The task: find the biaxial strain in the (110) plane at which Fe2CoAu (P4/mmm) has a density of states near the Fermi level of 0.891 states/eV per atom, give or take 0.006 states/eV per atom. Calculations with PBE, run in VASP, will answer it. Before you choose, check which settings are available. The calculations exist only for -4.5, -3, -1.5 and 0 %.

Our first try is at 0 %, and it gives 0.973 states/eV per atom. With the first run at the end of the range and its value too high, the settings on one side are all that is left. The run with -1.5 % gives 0.927 states/eV per atom. Next, we draw a straight line through the last two points. It meets the target near -2.7 %, so we run at -3 %, the closest setting, and get 0.892 states/eV per atom. Here the result matches the target of 0.891 states/eV per atom within the tolerance, and the search ends.